Task: find which of 13 crystals that contain rubidium has a mean nearest-neighbour distance of 3.543 Å, within 0.040 Å. Mean nearest-neighbour distance calculated one candidate at a time with PBE+D3(BJ) in VASP 6.6.1. Candidates with their known mean atomic mass:

| candidate | structure | mean atomic mass (u) |
|---|---|---|
| RbAu | CsCl type | 141.22 |
| RbAlPBr | Cc | 55.83 |
| RbKSeBr3Cl3 | R3m | 61.07 |
| CsRbSn2Br6 | P4/mmm | 93.52 |
| Rb3HI2 | P4/mmm | 85.20 |
| RbK3Se2Br6Cl6 | R3m | 58.49 |
| Rb5PH2 | P4/mmm | 57.54 |
| Rb2S | antifluorite | 67.67 |
| CsRbInAgCl6 | F-43m | 65.38 |
| RbBr | CsCl type | 82.69 |
| Rb5PF2 | P4/mmm | 62.04 |
| RbBH8O7 | P-1 | 12.73 |
| RbCl | rock salt | 60.46 |

The choice of candidates relies on earlier results for crystals that contain rubidium, in which a higher mean atomic mass has mostly come with a larger mean nearest-neighbour distance.

Run 1, Rb5PH2: mean nearest-neighbour distance 2.915 Å. To bring the result up, Rb3HI2 is calculated next, with a higher mean atomic mass of 85.20 u. It gives 3.268 Å. Linear estimate puts the mean atomic mass at about 106.75 u, so CsRbSn2Br6 (93.52 u) is next. It gives 3.127 Å. Against the heuristic: CsRbSn2Br6 is further from the target. Mean atomic mass is not all that counts. Continuing. To bring the result up, RbAu is calculated next, with a higher mean atomic mass of 141.22 u. It gives 3.523 Å. That meets the target of 3.543 Å, so this crystal is the one looked for. Stopped after four runs.